Among 10 crystals that contain ruthenium, we look for one with a density of states near the Fermi level of 0.51 states/eV per atom within 0.03 states/eV per atom, calculating the density of states near the Fermi level with WC in GPAW 26.7.0 for one candidate at a time. Before these calculations, the crystal structures are relaxed with r2SCAN.

The table below lists the known mean atomic mass of every candidate.

```
candidate   structure  mean atomic mass (u)
VRu3         P6_3/mmc                  88.5
HfTiRu2N2          Pm                  76.1
BaRu2As2       I4/mmm                  97.9
IrRuSiGe         P2_1                  98.5
Sr2TaRuO6      P4/mmm                  55.3
TaRu3      Cu3Au type                 121.0
TiRu5W4        P4/mmm                 128.9
TiRuWC          P-6m2                  86.2
IrRu3            Pmm2                 123.9
RuMo            P-3m1                  98.5
```

Among crystals that contain ruthenium, a higher mean atomic mass mostly goes with a higher density of states near the Fermi level, according to earlier results. The search uses this to pick the next candidate.

We begin with Sr2TaRuO6, which gives 0.29 states/eV per atom. This is too low, so we turn to a crystal with a higher mean atomic mass: HfTiRu2N2, with 76.1 u, which gives 0.43 states/eV per atom. From a linear estimate through the last two results, the target lies at a mean atomic mass of about 88.0 u. The closest remaining crystal, VRu3 (88.5 u), gives 1.37 states/eV per atom. We continue with TiRuWC, whose mean atomic mass is lower at 86.2 u, because the last result is too high. This yields 0.53 states/eV per atom. This crystal meets the target of 0.51 states/eV per atom, and the search stops.